The question is which of 16 crystals that contain aluminium has a formation energy of −0.27 eV/atom, within 0.05 eV/atom. The formation energy is calculated with PET-OMat-S+D3(BJ) in UPET 0.3.1, one candidate at a time. Previous calculations have already provided the volume per atom of all candidates, as shown here:

| candidate | structure | volume per atom (Å³) |
|---|---|---|
| AlGaIn2AsN3 | Amm2 | 16.0 |
| Sc6AlInN8 | C2/m | 11.1 |
| AlGa9In2N12 | P31m | 12.1 |
| Al2InAs2P | I-4m2 | 23.6 |
| Sc2AlIn3N6 | P2/m | 11.5 |
| AlGa3Bi2Sb2 | C2 | 30.5 |
| Al2InAs2N | I-4m2 | 19.0 |
| Al2BiSb | I-42d | 30.6 |
| Al4AsP3 | P-4m2 | 20.9 |
| Al4As3P | P-43m | 22.1 |
| AlB5PN5 | Cm | 12.1 |
| AlGa5N6 | P-6m2 | 15.8 |
| ScAl2InN4 | P4/mmm | 10.4 |
| Al3Ga3Sb2As4 | Cm | 24.8 |
| AlGaInSbAs2 | Pm | 26.7 |
| LiAl5S8 | F-43m | 17.5 |

Earlier results for crystals that contain aluminium show that those with a larger volume per atom mostly have a higher formation energy. That is a useful guide when choosing the next candidate.

For AlGa3Bi2Sb2, the first one tried, the formation energy is 0.03 eV/atom.

Too high. A smaller volume per atom should help, so AlGaInSbAs2 is next, with a volume per atom of 26.7 Å³, and it gives −0.17 eV/atom.

Drawing a straight line through the last two points, the target sits near a volume per atom of 24.8 Å³. The closest remaining crystal is Al3Ga3Sb2As4, at 24.8 Å³, which gives −0.24 eV/atom.

So this crystal is the one, found after three runs.